We search 13 crystals of three elements for a formation energy of -2.345 eV/atom within 0.090 eV/atom. The formation energy of each candidate is calculated separately with PBEsol in Quantum ESPRESSO.

Earlier calculations provide the mean nearest-neighbour distance for every candidate. The following table collects these values.

| candidate | structure | mean nearest-neighbour distance (Å) |
|---|---|---|
| LiAlO2 | I4_1/amd | 1.901 |
| In3SbAs2 | I-4m2 | 2.679 |
| ZrTa2N3 | P-6m2 | 2.224 |
| PtTeS | P3m1 | 2.536 |
| TiMoN2 | P312 | 2.131 |
| SiGe5N8 | I-4 | 1.807 |
| ZnAgSb | half-Heusler | 2.747 |
| GeSnSe4 | P-42_1m | 2.557 |
| Ta3NbO5 | Cm | 2.105 |
| Li5SbO | F-43m | 2.109 |
| NaCuO | I4/mmm | 2.002 |
| Al2CuO4 | spinel | 1.919 |
| WMoN | R3m | 2.138 |

Earlier results for crystals of three elements show that those with a larger mean nearest-neighbour distance mostly have a higher formation energy. This guides the choice among the candidates.

Candidate 1 is In3SbAs2. Its formation energy is -0.133 eV/atom. This result is too high, so the next candidate should have a smaller mean nearest-neighbour distance. It is Al2CuO4, with a mean nearest-neighbour distance of 1.919 Å, and gives -2.322 eV/atom. The result agrees with the target of -2.345 eV/atom within the tolerance. This crystal is the one looked for.